Tuning the volume per atom of AlInGe (P6_3/mmc) by pressure

This section finds, by PBEsol calculations in VASP 6.6.1, the pressure at which the volume per atom of AlInGe (P6_3/mmc) comes within 0.20 Å³ of 18.22 Å³. Calculations are available only at 0, 2, 4, 6 and 8 GPa.

At 0 GPa, the calculation yields 22.05 Å³.

It is known that pressure lowers the volume per atom. As the value so far is too high, the search continued with 2 GPa. The result was 21.04 Å³.

By a linear estimate from the two latest runs, the target lies at about 7.6 GPa. The run is made at 8 GPa, the nearest possible setting, and gives 18.31 Å³.

This meets the target within the tolerance. No further runs were made.